# Al7GaAs8 (P-4m2): finding the biaxial strain in the (001) plane that gives a chosen mean nearest-neighbour distance

This section determines the biaxial strain in the (001) plane at which Al7GaAs8 (P-4m2) attains a mean nearest-neighbour distance of 2.502 Å, with a tolerance of 0.001 Å. All runs use PBE in GPAW. Runs are possible at 0, +1, +2 and +3 % and at no other setting.

The first run, at 0 %, gives 2.484 Å. The current value is too low. Since stretching a crystal usually moves its atoms apart, the setting should move accordingly. The next run uses +2 %. Its value is 2.502 Å. This value is close enough to the target of 2.502 Å. No further run is needed.